## Adjustment of strain along [0001] under uniaxial stress to a target density in Ga5InAs6 (P3m1)

The question is at which strain along [0001] under uniaxial stress the density of Ga5InAs6 (P3m1) reaches 5.44 g/cm³, within 0.01 g/cm³. It is answered by calculations with r2SCAN in the unnamed plane-wave code. At settings other than -3, -2, -1 and 0 %, no runs could be done.

Starting at -1 %, one obtains 5.37 g/cm³. It is known that stretching a crystal usually lowers its density. With the current value too low, the search therefore moves to -2 %, where the result is 5.41 g/cm³. A straight line fitted through the two latest points meets the target near -2.8 %. The closest setting available, -3 %, yields 5.44 g/cm³. Since this value satisfies the tolerance, the search terminates after three runs.